For NiPd4Pt3Si8 (Pm), the pressure is sought at which the mean nearest-neighbour distance equals 2.372 Å within 0.001 Å. All runs use LDA in VASP. Of all possible settings, only 0, 3, 6, 9 and 12 GPa are covered by calculations.

A first calculation at 0 GPa returns 2.386 Å. So far the result is too high, and pressure usually brings the atoms closer together. The search therefore moves to 3 GPa, which gives 2.378 Å. A straight line through the last two runs reaches the target at about 5.3 GPa. The nearest available setting is 6 GPa, which gives 2.372 Å. That result meets the target of 2.372 Å within the tolerance, so no further runs are needed.

For reference, the runs appear here in the order in which they were made.

```json
[
  {"pressure (GPa)": 0, "mean nearest-neighbour distance (Å)": 2.386},
  {"pressure (GPa)": 3, "mean nearest-neighbour distance (Å)": 2.378},
  {"pressure (GPa)": 6, "mean nearest-neighbour distance (Å)": 2.372}
]
```